### Identifying, among films with (11-20) faces, a crystal with the required ionisation energy

Calculations with GPAW, using revPBE, are performed candidate by candidate in order to find which of 11 films with (11-20) faces has an ionisation energy of 5.95 eV, within 0.06 eV. Structural relaxation had been carried out in advance with PBE. Previous calculations provide the band gap for all of the candidates. These values are given below.

| candidate | crystal structure | film | band gap (eV) |
|---|---|---|---|
| MgPbSeS(11-20) | R3m | 8.1 Å | 2.000 |
| GaInP2(11-20) | P3m1 | 6.1 Å | 1.188 |
| Cd2SeS(11-20) | R-3m | 7.9 Å | 0.332 |
| NaYS2(11-20) | R-3m | 8.0 Å | 2.538 |
| AlGaAsN(11-20) | R3m | 5.3 Å | 0.568 |
| Zn6Cd2TeS7(11-20) | – | 8 Å, Te at the surface | 2.322 |
| ZnS(11-20) | wurtzite | 7.7 Å | 2.740 |
| Mg2Zn8Se5S5(11-20) | – | 8 Å, Se at the surface | 2.553 |
| GaInSbAs(11-20) | R3m | 8.8 Å | 0.775 |
| MgHgS2(11-20) | R3m | 8.3 Å | 1.771 |
| Hg2TeSe(11-20) | P3m1 | 9.1 Å | 0.825 |

The choice is guided by earlier results for films with (11-20) faces, in which the ionisation energy is mostly higher where the band gap is larger.

We begin with NaYS2(11-20), which gives 4.95 eV. The next candidate, ZnS(11-20), has a larger band gap, namely 2.740 eV, since the last result was too low. Its value is 6.15 eV. The two most recent results, taken as lying on a straight line, indicate a band gap of approximately 2.706 eV. Mg2Zn8Se5S5(11-20), with 2.553 eV, is closest to this and yields 5.94 eV. The target of 5.95 eV is matched to within the tolerance, and the search among the crystals stops here.